Minimum direct gap of Si (P6_3/mmc) as a function of thickness of a hydrogen-capped film with (0001) faces

At which thickness of a hydrogen-capped film with (0001) faces does the minimum direct gap of Si (P6_3/mmc) reach 1.40 eV, within 0.02 eV? Calculations with PBE in VASP answer this. Runs are possible only at 6.4, 9.5, 12.7 and 15.9 Å.

A run at 12.7 Å comes first. It gives 1.27 eV. The value is below the target. The direction is not yet known, so a second run follows at 15.9 Å. It gives 1.20 eV. That step was in the wrong direction. A run on the other side, at 9.5 Å, gives 1.41 eV. This is within the tolerance of the target, 1.40 eV. The search ends here, after three runs.